Searching films that contain lithium for a target band gap

We sought to identify which of 9 films that contain lithium has a band gap of 2.838 eV, to within 0.100 eV, by calculating the band gap of one candidate at a time with PBEsol in the unnamed code. Earlier calculations provide the mean nearest-neighbour distance of each candidate. These are collected in the following table.

| candidate | crystal structure | film | mean nearest-neighbour distance (Å) |
|---|---|---|---|
| LiMgAs(100) | P4/nmm | 9.8 Å | 2.5504 |
| LiZn2Ru(100) | – | 7 Å, Li at the surface | 2.5244 |
| Li2O(311) | – | 14 Å, Li at the surface | 1.8876 |
| LiGaAu(110) | half-Heusler | 6.4 Å | 2.5168 |
| LiGeBO4(100) | I-4 | 11.3 Å | 1.5743 |
| Li4InAg2Bi(11-20) | R3m | 9.3 Å | 2.7396 |
| NaLiCl2(11-20) | R-3m | 11.3 Å | 2.4947 |
| LiSbO3(11-20) | R-3 | 5.2 Å | 1.9436 |
| NaLiAl2Se4(110) | C222_1 | 13.2 Å | 2.4179 |

Earlier data for films that contain lithium suggest that the mean nearest-neighbour distance and the band gap vary in opposite directions: where the mean nearest-neighbour distance is larger, the band gap is mostly smaller. The choice of candidates followed this pattern. The search started with LiGaAu(110), yielding 0.000 eV. Since the value was too low, Li2O(311) was calculated next, its mean nearest-neighbour distance of 1.8876 Å being smaller. The result was 2.774 eV. As the value lies within the tolerance, this is the crystal sought, found after two runs.